### Finding the biaxial strain in the (001) plane that gives Ni2Cu3 (C2/m) a desired strain normal to the plane

Calculations with PBE in SIESTA 5.4.2 are used to determine the biaxial strain in the (001) plane at which Ni2Cu3 (C2/m) reaches a strain normal to the plane of -2.32 %, allowing a deviation of 0.20 %. Calculations are available only at -2, -1, +1 and +2 %, so the answer can be given only in terms of these settings.

Starting at -2 %, the first run returns 2.30 %. It is established that a crystal that is stretched in a plane usually gets thinner across it. As the value found up to this point is too high, the search continued at +1 %, where the calculation gave -1.12 %. The last two runs, joined by a straight line, suggest that the target lies at about +2.1 %. The next run therefore uses +2 %, the nearest setting available, and gives -2.27 %. This lies within the tolerance of the target, and the search therefore ends here.